# Screening crystals that contain potassium for a target volume per atom

This search looks for a crystal with a volume per atom of 37.8 Å³, within 0.9 Å³, among 13 crystals that contain potassium. Each candidate is calculated separately with PBEsol as implemented in VASP. The mean atomic mass of each candidate is already known and is listed below.

| candidate | mean atomic mass (u) |
|---|---|
| K4NaCuSb2 (R-3m) | 60.81 |
| KSnI2Br (P4/mmm) | 98.30 |
| KTaO3 (Fd-3m) | 53.61 |
| KAsF4 (Pmn2_1) | 31.67 |
| KLaSn2O6 (P4/mmm) | 51.14 |
| KSe (P-62m) | 59.03 |
| KCuAgI3 (Pmm2) | 98.54 |
| KMnSe2 (R3m) | 62.99 |
| KSrHfBiO6 (P4_2/mmc) | 61.02 |
| K3As (Fm-3m) | 48.05 |
| K4HgAs2 (R-3m) | 72.40 |
| KLiCrCl6 (F-43m) | 34.53 |
| KSr2AsI2 (P-6m2) | 90.51 |

For crystals that contain potassium, earlier results indicate that the volume per atom is mostly larger where the mean atomic mass is higher. This trend is used to select the next candidate.

The first candidate is KLaSn2O6, with a calculated volume per atom of 13.4 Å³. With the value too low, the next choice is KSnI2Br, whose mean atomic mass of 98.30 u is higher. The calculation gives 42.8 Å³. A straight line through the last two results places the target at a mean atomic mass of about 90.28 u. Of the remaining candidates, KSr2AsI2 comes closest, at 90.51 u, and gives 37.0 Å³. This meets the target within the tolerance, and the crystal sought is thus identified.